This section determines the pressure at which Zr2HfNbO8 (R-3m) has a mean nearest-neighbour distance of 2.1495 Å, to within 0.0010 Å, using PBEsol calculations in VASP. I could run the calculations only at the following settings: 0, 2.5, 5 and 7.5 GPa.

A first run at 0 GPa resulted in 2.1623 Å. The last result was too high, and because pressure usually brings the atoms closer together, the following run used 2.5 GPa. It returned 2.1556 Å.

A linear estimate from the last two results puts the target near 4.8 GPa. I used the closest available setting, 5 GPa, which gave 2.1492 Å. The result meets the target of 2.1495 Å within the tolerance, which ended the search after three runs.

The runs described above are listed below in the order in which I carried them out.

```
pressure (GPa),mean nearest-neighbour distance (Å)
0,2.1623
2.5,2.1556
5,2.1492
```